Screening crystals of space group R-3 that contain oxygen for a chosen band gap

Question: which of the 12 crystals of space group R-3 that contain oxygen has a band gap of 3.067 eV, within 0.070 eV? I calculate the band gap with MS2 in GPAW, one candidate at a time. Structure relaxation was done earlier, with PBEsol.

The mean atomic mass is already known for every candidate:

```
candidate,mean atomic mass (u)
Al6TeO12,25.3
AlCoO3,26.8
AlGaB2O6,21.4
CaAl2SnO6,30.9
CaSnB2O6,27.6
SrSnO3,50.9
MgGeO3,29.0
Al6WO12,28.3
AlGaO3,28.9
MgSnO3,38.2
CdSnO3,55.8
Ga2O3,37.5
```

My choice follows earlier results for crystals of space group R-3 that contain oxygen, in which a higher mean atomic mass mostly came with a smaller band gap.

For Al6WO12, the first candidate, the band gap is 3.314 eV. Too high, so next a crystal with a higher mean atomic mass: CaAl2SnO6, at 30.9 u. It gives 4.458 eV. For CaAl2SnO6 the value went the wrong way despite its mean atomic mass, so the rule of thumb does not hold every time. The search continues. Since the value is too high, I pick MgSnO3, whose mean atomic mass is higher at 38.2 u. Result: 3.100 eV. That is the one. I stop here.